The question was at which biaxial strain in the (111) plane the volume per atom of MnCo (CsCl type) reaches 11.16 Å³, within 0.04 Å³. We answered it with MEAM calculations in LAMMPS. Runs were only possible at -3, -1.5, 0, +1.5 and +3 %.

The first run, at +3 %, gave 11.84 Å³.
Because stretching a crystal usually gives it more volume and the last result was too high, the next setting followed directly: +1.5 %. Its run gave 11.60 Å³.
A straight line through the last two runs reached the target at about -1.2 %. The nearest available setting was -1.5 %, which gave 11.18 Å³.
This was within the tolerance, so the search ended after three runs.